### Finding the strain along [100] under uniaxial stress that gives Li2Al2SiGe3O12 (P1) a wanted minimum direct gap

At which strain along [100] under uniaxial stress does the minimum direct gap of Li2Al2SiGe3O12 (P1) reach 5.504 eV, within 0.007 eV? We answer this with HSE06@PBE calculations in GPAW. Before these calculations, the structures had been relaxed with a different method, PBE. Keep in mind that runs can be done at -1.6, -0.8, 0, +0.8 and +1.6 % and nowhere in between.

Start with 0 %: the result is 5.580 eV. That is too high, and one run does not show which way to go, so we try +1.6 %. It gives 5.502 eV. That is close enough to 5.504 eV, so we stop.